At which biaxial strain in the (001) plane does LiMg2Pt (Heusler) reach an in-plane stress of −0.43 GPa, within 0.08 GPa? I worked this out with PET-OMAD-S calculations in UPET 0.3.1. Keep in mind that the calculations can only be done at -1, -0.5, +0.5 and +1 %.

The run at +1 % came first, with 0.81 GPa.

With the current value too high, and given that more stretching needs more tensile stress, the sensible next step was +0.5 %. It produced 0.40 GPa.

The last two runs, joined by a straight line, point to roughly −0.51 %. I used −0.5 %, the closest available, and it gave −0.40 GPa.

This lands close enough to the target of −0.43 GPa, and the search ended after three runs.